At which pressure does the lattice parameter a of W4TeSe4S3 (P3m1) reach 3.2472 Å, within 0.0010 Å? PET-OMat-S+D3(BJ) calculations in UPET are used to find out. The accessible settings are limited to 0, 0.5, 1, 1.5 and 2 GPa.

We start at 0 GPa and obtain 3.2564 Å.

The current value is too high. It is known that pressure usually shortens the lattice parameters. Accordingly, 0.5 GPa comes next and yields 3.2514 Å.

A straight line through the last two runs reaches the target at about 0.92 GPa. The nearest available setting is 1 GPa, which gives 3.2466 Å.

With the result this close to 3.2472 Å, within the tolerance, no further runs are needed. The search took three runs.